We search 9 crystals of space group P4/mmm that contain molybdenum for a maximum zone-centre phonon frequency without LO shift of 262 cm⁻¹. The tolerance is 4 cm⁻¹. Candidates are calculated one after the other with PBEsol in the unnamed code. The table lists the volume per atom of each candidate, taken from earlier calculations.

| candidate | volume per atom (Å³) |
|---|---|
| Al5RhMo2 | 14.7 |
| TiMo3 | 15.3 |
| V5Mo3 | 13.7 |
| Nb5Mo3 | 16.6 |
| Ta5Mo3 | 16.6 |
| AlCu2Mo | 12.9 |
| Ti2CuMo | 14.7 |
| TaW2Mo3 | 15.8 |
| Al5Mo3 | 15.0 |

In earlier results for crystals of space group P4/mmm that contain molybdenum, a lower maximum zone-centre phonon frequency without LO shift mostly comes with a larger volume per atom. Candidates are chosen with this in mind.

A first calculation, for Ti2CuMo, gives 299 cm⁻¹. Too high, so a crystal with a larger volume per atom is tried: TiMo3, at 15.3 Å³, which gives 309 cm⁻¹. The result for TiMo3 moved away from the target, against the rule of thumb. So volume per atom is not all that counts. The search goes on. Since the value is too high, we try Ta5Mo3. Its volume per atom of 16.6 Å³ is larger. The result is 235 cm⁻¹. A linear estimate from the last two results points to a volume per atom near 16.1 Å³. The closest remaining candidate is TaW2Mo3 (15.8 Å³). Its result is 262 cm⁻¹. This crystal is the one sought, and the search stops.